Using evGW@r2SCAN in VASP 6.6.1, we search for the pressure that gives ZrWMoO8 (Cm) a band gap of 5.382 eV, within a tolerance of 0.020 eV. The structures used here had already been relaxed with PBEsol. Keep in mind that the runs are limited to 0, 3, 6 and 12 GPa.

We start at 0 GPa and get 5.496 eV. We started at the edge of the range and landed too high. From here the search can only go one way, so we try 3 GPa. This gives 5.462 eV. A linear estimate from the last two points puts the target near 10.1 GPa, so we run at 12 GPa, the closest setting, and get 5.186 eV. Going by a straight line through the two latest runs, the target sits at about 5.6 GPa. We run at 6 GPa and obtain 5.384 eV. This lands close enough to 5.382 eV, and we stop.

The following table gathers the runs discussed above and keeps the order in which they were run.

| pressure (GPa) | band gap (eV) |
|---|---|
| 0 | 5.496 |
| 3 | 5.462 |
| 12 | 5.186 |
| 6 | 5.384 |